Target volume per atom: a search among crystals of space group P-6 that contain phosphorus

Which of 8 crystals of space group P-6 that contain phosphorus has a volume per atom of 11.58 Å³, within 0.40 Å³? The volume per atom is calculated for one candidate at a time, with PBE in VASP 6.6.1.

Each candidate's mean atomic mass is known in advance:

```
candidate	mean atomic mass (u)
NdErFe12P7	57.1
Ca3Ag3BiP2	79.4
Ca3Ag3SbP2	69.7
Ca3Ag3AsP2	64.5
Er2Ni12P7	59.8
Nb2Ni12P7	52.7
Tm2Mn3Ni9P7	59.4
Dy2Fe3Ru9P7	77.1
```

For crystals of space group P-6 that contain phosphorus, earlier results link mean atomic mass and volume per atom. A higher mean atomic mass mostly means a larger volume per atom. The next candidate is chosen on that basis.

First: Ca3Ag3AsP2. Result: 20.71 Å³.

That is too high. Next comes a crystal with a lower mean atomic mass: Nb2Ni12P7, at 52.7 u. It gives 11.66 Å³.

This is the crystal that was looked for. The search ends here.